For LaAlO3 (cubic perovskite), we look for the strain along [110] under uniaxial stress at which the transverse strain comes to −0.730 % within 0.070 %. All runs use CHGNet 0.3.0+D3(BJ) and are done in the chgnet package. Runs can be done at -3, -1.5, +1.5 and +3 %, but not at any setting in between or beyond.

The search begins at −3 %, with a result of 0.764 %. The value we have is too high, and we know that a crystal that is stretched in one direction usually shrinks across it. That points us to −1.5 %. This run gives 0.358 %.

Drawing a straight line through the last two points puts the target near +2.5 %, so we run at +3 %, the closest setting available, and get −0.716 %. That is close enough to the target of −0.730 %, so the search ends after three runs.